The task is to find, among 13 crystals that contain germanium, one with a longitudinal speed of sound of 5.12 km/s, to within 0.10 km/s. Each candidate is calculated separately with PBE in CP2K.

Earlier calculations give the mean nearest-neighbour distance for every candidate, as listed below.

```json
[
  {"candidate": "GeSn (wurtzite)", "mean nearest-neighbour distance (Å)": 2.692},
  {"candidate": "SiGe9 (R3m)", "mean nearest-neighbour distance (Å)": 2.479},
  {"candidate": "HfGe2SnO8 (C222)", "mean nearest-neighbour distance (Å)": 1.958},
  {"candidate": "HfGeO3 (cubic perovskite)", "mean nearest-neighbour distance (Å)": 2.208},
  {"candidate": "SiGe9 (Imm2)", "mean nearest-neighbour distance (Å)": 2.472},
  {"candidate": "GeSnO4 (I-4m2)", "mean nearest-neighbour distance (Å)": 1.958},
  {"candidate": "SrScGeH (P-6m2)", "mean nearest-neighbour distance (Å)": 2.488},
  {"candidate": "WSiGe (Cmmm)", "mean nearest-neighbour distance (Å)": 2.652},
  {"candidate": "TiGeO4 (F-43m)", "mean nearest-neighbour distance (Å)": 1.764},
  {"candidate": "Ge9Pb (Imm2)", "mean nearest-neighbour distance (Å)": 2.527},
  {"candidate": "ZrGeO4 (I-4m2)", "mean nearest-neighbour distance (Å)": 1.965},
  {"candidate": "SiGe (R-3m)", "mean nearest-neighbour distance (Å)": 2.394},
  {"candidate": "GePb2C (R3m)", "mean nearest-neighbour distance (Å)": 2.475}
]
```

To choose among the candidates, we use what earlier results for crystals that contain germanium show: a larger mean nearest-neighbour distance mostly comes with a lower longitudinal speed of sound.

1. First calculated is HfGeO3, and the result is 6.11 km/s.
2. That is too high, so the next candidate has a larger mean nearest-neighbour distance: SiGe9 (Imm2), with 2.472 Å. It gives 5.09 km/s.

This is close enough to 5.12 km/s, so this crystal is the answer to the search.